Question: which of these 11 crystals of three elements reaches a band gap of 2.410 eV, within 0.200 eV? We answer it with HSE03 in VASP 6.6.1, one candidate per run. We did not relax the structures with the same method. The relaxation was done before, with PBEsol. We already know the mean atomic mass of all candidates. The table gives it.

\begin{tabular}{lrr}
\hline
candidate & structure & mean atomic mass (u) \\
\hline
Sc3AlO6 & R3 & 26 \\
GaIn2P3 & P3m1 & 65 \\
GaInSb2 & P3m1 & 107 \\
YPtBi & half-Heusler & 164 \\
Sc3SnB & Pm-3m & 53 \\
Mg4CdS5 & I-4m2 & 37 \\
NaIO3 & P2\_13 & 40 \\
Zn3Cd2S5 & R3m & 58 \\
ScBN2 & R3m & 21 \\
BeSO4 & I-4 & 18 \\
HfMoN2 & P-6m2 & 76 \\
\hline
\end{tabular}

Among crystals of three elements, the band gap is mostly smaller where the mean atomic mass is higher. This is known from earlier results. We choose candidates with it in mind.

Candidate 1 is HfMoN2. We get a band gap of 0.000 eV.

The value is below the target. So the next crystal should have a lower mean atomic mass. NaIO3 has 40 u, and it gives 4.867 eV.

The linear estimate for the mean atomic mass is about 58 u. No crystal left matches it exactly. Zn3Cd2S5 comes closest with 58 u and gives 2.389 eV.

This is the crystal we were looking for.